At what pressure does BaCuSnO4 (I4mm) reach a lattice parameter a of 3.801 Å, to within 0.003 Å? Calculations with PBEsol in VASP 6.6.1 can settle this. For this one, runs can be done at 0, 2.5, 5 and 10 GPa and nowhere in between.

The run at 0 GPa is the starting point, and it yields 3.819 Å. At this point the result is too high. The physics helps here: pressure usually shortens the lattice parameters. So 2.5 GPa is the sensible next step, and it returns 3.800 Å. That is within the tolerance, so the search stops here. An interpolation between the runs puts exactly 3.801 Å near 2.37 GPa.